The question is at which share of Se replaced by S the lattice parameter a of Sc2Ge2Se5 (P-3m1) reaches 3.83 Å, within 0.01 Å. Calculations with rVV10 in Quantum ESPRESSO answer it. Runs are possible only at the following settings: 0, 40, 60, 80 and 100 %.

Run 1: 0 %. Result: 3.97 Å. Step one took the extreme setting. The value came out too high. This leaves settings on a single side. 60 % is chosen next. The result is 3.87 Å. By a straight line through the last two points, the target lies near 84 %. 80 % is the nearest setting available. It yields 3.83 Å. This value is within the tolerance around the target of 3.83 Å. The search is complete after three runs.